Finding the biaxial strain in the (10-10) plane that gives Si (P6_3/mmc) the wanted density

The question is at which biaxial strain in the (10-10) plane the density of Si (P6_3/mmc) reaches 2.278 g/cm³, within 0.010 g/cm³. We answer it with PBEsol calculations in Quantum ESPRESSO 7.5. The set of possible runs is limited to -3, -1.5, 0, +1.5 and +3 %.

Starting at 0 %, the result is 2.331 g/cm³. The value so far is too high. We know that stretching a crystal usually lowers its density, so the next setting should lie on the side that corrects this. That points to +1.5 %, which gives 2.279 g/cm³. This is close enough to the target of 2.278 g/cm³, and we can stop.